# Number of layers as a control parameter for the electron affinity of AsI3 (P-31m)

The target is an electron affinity of 3.917 eV for AsI3 (P-31m), within 0.008 eV. The corresponding number of layers is located by a sequence of PBE+D3(BJ) calculations in Quantum ESPRESSO 7.5. Calculations can be carried out only at 1, 2, 3 and 4 layers.

The search begins at 3 layers, where the value is 4.048 eV.

The value exceeds the target. Since one run does not indicate the direction of change, a second calculation is made at 1 layer. It gives 3.915 eV.

The target, 3.917 eV, is thus reached within the tolerance after two runs.